# GeSnSb2Te5 (R3m): biaxial strain in the (0001) plane required for a given volume per atom

Target: a volume per atom of 31.55 Å³ within 0.06 Å³ for GeSnSb2Te5 (R3m). Variable: biaxial strain in the (0001) plane. Calculations: rev-vdW-DF2, VASP. Runs can be made only at -3.6, -2.4, -1.2 and 0 %.

Run 1 (0 %): 31.96 Å³.

The value is too high. Given that stretching a crystal usually gives it more volume, the appropriate next setting is -1.2 %. The run with -1.2 % gives 31.55 Å³. That meets the target of 31.55 Å³ within the tolerance, so no further run is needed.